Out of 8 crystals that contain bromine, the goal is one with a bulk modulus of 54.3 GPa, within 2.0 GPa. Candidates are calculated one after another with PET-OMat-S in UPET. From earlier calculations we already know the formation energy of each candidate:

| candidate | structure | formation energy (eV/atom) |
|---|---|---|
| La3ScBr3 | Pm-3m | −1.02 |
| NaHgBr2 | R-3m | −0.90 |
| Cs2Li2Br3Cl | P4mm | −1.85 |
| Cs2CdPbBr2Cl4 | P4/mmm | −1.58 |
| Na3LiBr3Cl | R3m | −1.70 |
| CsRbBr8 | Pc | −0.96 |
| MnPBr | Pca2_1 | −0.21 |
| Y2ZnP2Br2 | R3m | −1.19 |

Looking at earlier results for crystals that contain bromine, the ones with a higher formation energy mostly show a higher bulk modulus, so the formation energy serves as a guide in the choice.

Starting with Na3LiBr3Cl, the result is 15.6 GPa. The result is below the target, so I moved to a crystal with a higher formation energy, namely NaHgBr2 (−0.90 eV/atom). That gives 20.0 GPa. We are below the target, so I chose MnPBr, which has a higher formation energy (−0.21 eV/atom). The calculation gives 81.8 GPa. Here is where things stand after three runs: no match. The rule we searched by, together with what the runs gave, puts the formation energy of the wanted crystal somewhere from −0.90 eV/atom to −0.21 eV/atom. None of the remaining untried candidates sits in that range. Of everything computed, MnPBr came nearest, with 81.8 GPa.